Which of 13 crystals of three elements has a maximum zone-centre phonon frequency without LO shift of 523.3 cm⁻¹, within 10.0 cm⁻¹? The maximum zone-centre phonon frequency without LO shift is calculated with PET-OMat-S+D3(BJ) in UPET 0.3.1, one candidate at a time. From earlier calculations, the mean nearest-neighbour distance is available for every candidate. These values are tabulated below.

| candidate | mean nearest-neighbour distance (Å) |
|---|---|
| Si2AsP (Cm) | 2.2996 |
| ZnSnS3 (P3m1) | 2.4462 |
| WMoSi4 (P2) | 2.5379 |
| CaLiSb (P4/nmm) | 2.9065 |
| TaBiCl8 (P2) | 2.3977 |
| In4Te3S3 (Cm) | 2.6157 |
| MgMnSe2 (Cm) | 2.5231 |
| W2TeSe3 (Imm2) | 2.5678 |
| Sb4Te5S (Pm) | 2.8973 |
| SnPbI4 (P2/m) | 3.1984 |
| GaIn3Se4 (P3m1) | 2.6194 |
| ScTaCl8 (P2) | 2.3415 |
| SrTiO3 (cubic perovskite) | 2.1202 |

The selection was guided by earlier results for crystals of three elements, according to which those with a larger mean nearest-neighbour distance mostly have a lower maximum zone-centre phonon frequency without LO shift.

1. The search begins with TaBiCl8, which gives 395.6 cm⁻¹.
2. Too low. Next is Si2AsP, whose mean nearest-neighbour distance is smaller (2.2996 Å). Result: 531.4 cm⁻¹.

The crystal sought is therefore this one. No further candidates were examined.